Which of the crystals that contain bismuth has the longitudinal speed of sound I want?

Among 14 crystals that contain bismuth I want to find one with a longitudinal speed of sound of 2.745 km/s, within 0.100 km/s. The longitudinal speed of sound is computed with PET-OMat-S in UPET 0.3.1 for one candidate after another. What I have to start with is the mean atomic mass of each candidate, listed below.

```
candidate           mean atomic mass (u)
Li6CoBi2 (P-62m)                    57.6
InBiN2 (R-3m)                       88.0
NbSiBi (P4/nmm)                    110.0
Sc2TiBiO6 (R3)                      44.3
GaRu2Bi (P2_1)                     120.2
GaIn4Bi2P3 (Imm2)                  104.0
GaAuBi2 (P3m1)                     171.2
TlBiTe2 (R-3m)                     167.1
GaTlBi2 (P3m1)                     173.0
CuPdSnBi (Pmm2)                    124.4
KNa2Bi (Heusler)                    73.5
RbBiTe2 (R-3m)                     137.4
GaCu2BiSe4 (I-4)                    90.2
InBi (zinc blende)                 161.9
```

I rely on a pattern seen earlier for crystals that contain bismuth: those with a higher mean atomic mass mostly show a lower longitudinal speed of sound.

My first choice is GaCu2BiSe4, with a result of 3.353 km/s. That is too high, so I turn to a crystal with a higher mean atomic mass: NbSiBi, at 110.0 u. It gives 4.793 km/s. The rule of thumb does not hold for NbSiBi, whose result moved away from the target. Evidently the mean atomic mass is not everything. The search goes on. Since the value lies above the target, I choose a crystal with a higher mean atomic mass. This is GaTlBi2 (173.0 u), which gives 2.513 km/s. A linear estimate from the last two runs gives a mean atomic mass of about 166.6 u. The closest candidate still available is TlBiTe2, at 167.1 u, and it comes out at 2.450 km/s. Contrary to what the rule of thumb suggests, TlBiTe2 is further from the target than before. The mean atomic mass alone does not settle the matter, so I go on. Since the value lies below the target, I choose a crystal with a lower mean atomic mass. This is InBi (161.9 u), which gives 2.518 km/s. The value falls short, so I look for a lower mean atomic mass and pick RbBiTe2, at 137.4 u. Its result is 2.753 km/s. That meets the target 2.745 km/s within the tolerance, so the search ends with this crystal.